We wanted to find the biaxial strain in the (001) plane at which Pb2SeS (P4/mmm) had a band gap of 0.361 eV, give or take 0.010 eV. For that we ran r2SCAN in GPAW. Only the settings -1.5, -0.75, 0, +0.75 and +1.5 % are admissible for the calculations.

We opened with a run at 0 %. It returned 0.497 eV. The value so far was too high. One point could not tell us the direction, so a second run at +0.75 % was needed, and it gave 0.555 eV. We drew a straight line through the last two points, which hit the target near −1.76 %. We ran at −1.5 %, the closest setting we had, and got 0.360 eV. So we had hit the target within the tolerance and stopped.